This section searches 9 crystals of space group I-4m2 for a minimum direct gap of 4.825 eV, with a tolerance of 0.200 eV. The minimum direct gap is calculated for each candidate in turn, with r2SCAN in the unnamed plane-wave code. Before these calculations, the structures were relaxed with a different method, PBE. The candidates and their known mean atomic mass are as follows:

\begin{tabular}{lr}
\hline
candidate & mean atomic mass (u) \\
\hline
Sc2GeTe2S2 & 68.8 \\
LuAgSO & 82.7 \\
KAlF4 & 23.7 \\
LaAgSO & 73.7 \\
ScAgSO & 50.2 \\
KScF4 & 26.7 \\
KInF4 & 38.3 \\
KGaF4 & 30.8 \\
YAgSO & 61.2 \\
\hline
\end{tabular}

Earlier results for crystals of space group I-4m2 show that those with a higher mean atomic mass mostly have a smaller minimum direct gap. This guides the choice of the next candidate. Starting with YAgSO, the minimum direct gap comes out at 1.696 eV. To bring the value up, a crystal with a lower mean atomic mass is chosen: KGaF4, at 30.8 u. It gives 6.024 eV. A straight line through the last two results puts the target at a mean atomic mass of about 39.2 u. Among the crystals left, KInF4 comes nearest, at 38.3 u, and gives 4.719 eV. This is the crystal the search was looking for, found after three runs.